### Search over pressure for a chosen lattice parameter b of Si5Ge2C3 (Imm2)

At which pressure does the lattice parameter b of Si5Ge2C3 (Imm2) come to 3.61 Å, within 0.01 Å? The search answers this with PBE calculations in CP2K 2026.2. Calculations are available only at 0, 1.5, 3 and 6 GPa.

Run 1 is at 0 GPa and gives 3.65 Å. A result that is too high calls for a change of setting. The change is chosen because pressure usually shortens the lattice parameters. 1.5 GPa is taken next. It yields 3.64 Å. By a straight line through the last two results, the target lies at about 6.0 GPa. Of the available settings, 6 GPa is nearest. It yields 3.59 Å. The last two runs define a straight line. It meets the target at about 4.2 GPa. The next run is at 3 GPa, the nearest available setting, and gives 3.62 Å. The target of 3.61 Å is reached within the tolerance. The search ends after four runs.